Using LDA in VASP 6.6.1, we search for the strain along [100] under uniaxial stress that gives WSiGe (Cmcm) a volume per atom of 13.810 Å³, within a tolerance of 0.020 Å³. Only the settings -1.6, -0.8, 0, +0.8 and +1.6 % can actually be computed here.

At −0.8 %, the first result is 13.876 Å³.

So far the result is too high. We know that stretching a crystal usually gives it more volume. That points us to −1.6 %, and this run gives 13.799 Å³.

That meets the target, so we stop after two runs.

For exactly 13.810 Å³, interpolation between the runs gives about −1.486 %.